At what strain along [010] under uniaxial stress does the mean nearest-neighbour distance of Ni2Pt2SiGe3 (Pm) come to 2.4245 Å, within 0.0004 Å? Calculations with PET-OMat-S in UPET provide the answer. Only a fixed set of settings could be run, namely 0, +1.2, +2.4 and +3.6 %.

A first run at +3.6 % resulted in 2.4276 Å. It is known that stretching a crystal usually moves its atoms apart. Because the current value was too high, this pointed to +1.2 % as the next setting, and the run there gave 2.4217 Å.

According to a linear estimate, the target lies at about +2.3 %. The run at +2.4 %, as close to this as the settings allow, gave 2.4244 Å. Since this value lies within the tolerance, no further runs were needed, and the search took three runs in total.